To find at which strain along [0001] under uniaxial stress the volume per atom of ScInN2 (P-3m1) comes to 12.246 Å³, within 0.020 Å³, we ran calculations with PBE in VASP 6.6.1. Runs are possible at -2.4, -1.2, 0, +1.2 and +2.4 % and at no other setting.

At 0 %, the first calculation gives 12.277 Å³. With the result too high, the choice of the next setting follows from the fact that stretching a crystal usually gives it more volume. Running -1.2 % gives 12.188 Å³. The search ends without a setting inside the tolerance. Settings -1.2 % and 0 % are neighbours, and their results bracket 12.246 Å³ without either falling within range. Of the two, 0 % comes closest with 12.277 Å³. Interpolating linearly between them puts the target at about -0.4 %.